Target: a mean nearest-neighbour distance of 2.6325 Å for Ca2Sc2As2C (P-6m2), within 0.0020 Å. Setting varied: strain along [0001] under uniaxial stress. Each run is calculated with PET-MAD-S 1.6 in UPET. Calculations can be performed at 0, +1.2, +2.4 and +3.6 % only.

Starting at 0 %, the run returns 2.6011 Å. +1.2 % is chosen next because the value is too low and stretching a crystal usually moves its atoms apart. The calculation returns 2.6115 Å. A straight line through the last two runs reaches the target at about +3.6 %. The nearest available setting is +3.6 %, which gives 2.6325 Å. The target is met at +3.6 %, with 2.6325 Å. This took three runs.